For Al3Ni2 (P-3m1), the mean nearest-neighbour distance should reach 2.415 Å, within 0.002 Å. The task is to find the pressure at which this happens. Each run is a PBE calculation in VASP. Results can be computed for 0, 2, 4 and 6 GPa, but not for any other setting.

The first calculation is at 0 GPa. The result is 2.446 Å. So far the result is too high. Since pressure usually brings the atoms closer together, the next setting should be 2 GPa. The run with 2 GPa gives 2.435 Å. A straight line through the last two runs reaches the target at about 5.6 GPa. The nearest available setting is 6 GPa. It gives 2.414 Å. This value is close enough to 2.415 Å. No further runs are needed.